The aim was to find the pressure at which the volume per atom of K2S (antifluorite) reached 27.02 Å³, within 0.30 Å³. Each run was a PBEsol calculation in Quantum ESPRESSO. Only 0, 1.5, 3 and 6 GPa were available as settings for the runs.

A first run was made at 0 GPa, giving 32.56 Å³.
At this point the result was too high. It is known that pressure lowers the volume per atom, so the search moved to 3 GPa. This gave 29.09 Å³.
A straight line through the last two runs reached the target at about 4.8 GPa. The nearest available setting was 6 GPa, which gave 26.92 Å³.
Since this lay within the tolerance, the search was complete.